# Searching among crystals that contain titanium for a target shear modulus

The question here is which of 13 crystals that contain titanium has a shear modulus of 37.69 GPa, within 3.00 GPa. The shear modulus is calculated for one candidate at a time with PET-OMat-S in UPET 0.3.1. For each candidate, the formation energy is already known from earlier calculations and is given in the following table.

```
candidate      structure  formation energy (eV/atom)
Ti2ZnSn             Pmmm                       -0.25
TiAl3Co4           Im-3m                       -0.58
Ti6NbCu4Mo          Pmmm                       -0.06
Zr3Ti5N4            Amm2                       -1.30
TiNbAl6           P4/mmm                       -0.41
Ti4Ni4Si2GeSn         Pm                       -0.64
HfTiCu2Ge2          I4mm                       -0.44
TiCu2Au           P4/mmm                       -0.11
TiNbVSi6              P2                       -0.51
Ti2AlRu           P4/mmm                       -0.50
Zr3TiRe8            P3m1                       -0.34
TiTa8AlC6          P-6m2                       -0.58
TiNbCo4             R-3m                       -0.23
```

For crystals that contain titanium, earlier results indicate that a higher formation energy usually comes with a lower shear modulus. The search uses this as a guide.

First, Ti2AlRu is calculated, giving a shear modulus of 45.69 GPa. The result is too high, so the next candidate should have a higher formation energy: TiNbAl6, at -0.41 eV/atom, which gives 86.71 GPa. Against the rule of thumb, TiNbAl6 lands further from the target, which shows that formation energy alone does not decide the outcome. The search goes on. Next comes Ti6NbCu4Mo, chosen for its higher formation energy of -0.06 eV/atom because the last result was too high, and it yields 36.44 GPa. With this result inside the tolerance, the search among crystals ends after three runs.